Out of 10 crystals of two elements, I wanted one whose minimum direct gap came to 5.67 eV within 0.20 eV. I ran WC calculations in Quantum ESPRESSO 7.5, one candidate after another. The geometries came from an earlier relaxation with r2SCAN. For every candidate the mean atomic mass was already available, as listed below.

```
candidate  structure  mean atomic mass (u)
AlN         wurtzite                  20.5
P3N5            Imm2                  20.4
GaN         wurtzite                  41.9
ZnO           P6_3mc                  40.7
In2O3           R-3c                  55.5
La2O3           Ia-3                  65.2
Si5Ge3          Amm2                  44.8
ZrO2        P4_2/mnm                  41.1
B2O3          P3_121                  13.9
SiO2          C222_1                  20.0
```

For crystals of two elements, a higher mean atomic mass had mostly gone with a smaller minimum direct gap in earlier results. I chose candidates with that in mind.

The search began with P3N5, for which I got 3.28 eV. The result was below the target, so the next candidate needed a lower mean atomic mass. I chose B2O3 (13.9 u), which gave 6.62 eV. A straight line through the last two results put the target at a mean atomic mass of about 15.7 u. Of the crystals left, SiO2 came nearest (20.0 u), and it gave 5.81 eV. With this crystal inside the tolerance, the search was complete after three runs.